# Finding the biaxial strain in the (0001) plane at which NbN (NiAs type) reaches a target mean nearest-neighbour distance

For NbN (NiAs type), we look for the biaxial strain in the (0001) plane that brings the mean nearest-neighbour distance to 2.187 Å, within 0.001 Å. The runs are done with PBEsol in the unnamed code. Runs can only be done at -0.8, 0, +0.8 and +1.6 %. Nothing in between is available.

Starting at 0 %, the calculation returns 2.194 Å.

We know that stretching a crystal usually moves its atoms apart. With the value so far too high, the next setting to try is −0.8 %. It gives 2.187 Å. That is close enough to the target of 2.187 Å, so the search stops here after two runs.